The question is which of 14 films with (010) faces has an electron affinity of 3.704 eV, within 0.100 eV. I calculate the electron affinity with PBE in GPAW, one candidate at a time. Before these calculations, all structures had been relaxed with PBEsol. The table below lists the band gap of each candidate from earlier calculations.

| candidate | crystal structure | film | band gap (eV) |
|---|---|---|---|
| Al2AsP(010) | Pmc2_1 | 13.6 Å | 1.3 |
| Sc2Ge2Te3Se2(010) | Cm | 8.5 Å | 0.9 |
| ZnCd3HgTe5(010) | Cm | 9.1 Å | 1.4 |
| ScInN2(010) | – | 9 Å, Sc at the surface | 1.4 |
| AlB3As2P2(010) | Cm | 8.5 Å | 0.4 |
| Sb4Te5Se(010) | C2/m | 4.2 Å | 1.2 |
| Si2GeSnC2(010) | Cm | 3.4 Å | 1.3 |
| Al2GaInP4(010) | Cm | 5.9 Å | 0.5 |
| NaBiS2(010) | Fdd2 | 8.7 Å | 0.9 |
| Sn2S3(010) | Pnma | 7.6 Å | 1.7 |
| AlInP2(010) | Pmc2_1 | 20.8 Å | 1.4 |
| CaMgC2N4(010) | C2/m | 8.6 Å | 3.1 |
| ScGaN2(010) | Pmc2_1 | 11.8 Å | 1.6 |
| CsInTe3(010) | P2_1/c | 6.6 Å | 1.6 |

Earlier results for films with (010) faces show that those with a larger band gap mostly have a smaller electron affinity. This relation guides the choice among the candidates.

The first calculation, for ScGaN2(010), gives an electron affinity of 2.164 eV.

Below the target, so next comes AlB3As2P2(010), whose band gap is smaller at 0.4 eV. It gives 4.739 eV.

The value lies above the target, which points to a larger band gap. The next candidate is Sb4Te5Se(010), with 1.2 eV, and it yields 3.359 eV.

Since the result is below the target, I picked a crystal with a smaller band gap: Sc2Ge2Te3Se2(010), at 0.9 eV. It gives 3.751 eV.

That is within tolerance of the target, so this is the crystal the search was for.